This section locates, by r2SCAN calculations in VASP, the pressure for which the lattice parameter a of Zr3TiSe2O6 (Pm) equals 5.728 Å within 0.005 Å. Calculations are available only at 0, 3, 6 and 12 GPa.

Starting at 12 GPa, we obtain 5.705 Å. The value so far is too low. Since pressure usually shortens the lattice parameters, the next run used 3 GPa, which gave 5.759 Å. Drawing a straight line through the last two results gives about 8.2 GPa for the target. At 6 GPa, the nearest setting available, the result is 5.730 Å. With this, the search for 5.728 Å is complete after three runs.

In order of execution, the runs are as follows.

| pressure (GPa) | a (Å) |
|---|---|
| 12 | 5.705 |
| 3 | 5.759 |
| 6 | 5.730 |